**Among crystals of space group Cmcm that contain oxygen, a crystal with the wanted transverse speed of sound**

This search covers 8 crystals of space group Cmcm that contain oxygen and looks for a transverse speed of sound of 2.7 km/s within 0.1 km/s, using PBEsol as implemented in VASP 6.6.1 for one candidate after another.

The following table collects the mean nearest-neighbour distance of the candidates from earlier calculations.

| candidate | mean nearest-neighbour distance (Å) |
|---|---|
| VAlO4 | 1.739 |
| VGaO4 | 1.752 |
| Li4SnO4 | 1.946 |
| CsLiO | 2.140 |
| WO3 | 1.821 |
| VInO4 | 1.780 |
| MgHf2O5 | 2.008 |
| TaSbO5 | 1.896 |

Earlier results for crystals of space group Cmcm that contain oxygen show that those with a larger mean nearest-neighbour distance mostly have a lower transverse speed of sound. We use this to guide the choice among the candidates.

The first candidate is CsLiO. Its transverse speed of sound comes out as 1.2 km/s.

To bring the value up we choose a smaller mean nearest-neighbour distance: TaSbO5 has 1.896 Å and gives 3.4 km/s.

A straight line through the last two results puts the target at a mean nearest-neighbour distance of about 1.974 Å. Of the candidates left, Li4SnO4 comes nearest (1.946 Å), and it gives 3.4 km/s.

The result is above the target. We move to a larger mean nearest-neighbour distance and pick MgHf2O5 (2.008 Å), which gives 3.0 km/s.

No crystal was found in this search. The rule we followed, read together with the values calculated so far, puts the mean nearest-neighbour distance of the wanted crystal between 2.008 Å and 2.140 Å. We have no untried candidate in that interval, so the search stops. Of everything computed, MgHf2O5 came nearest, with 3.0 km/s.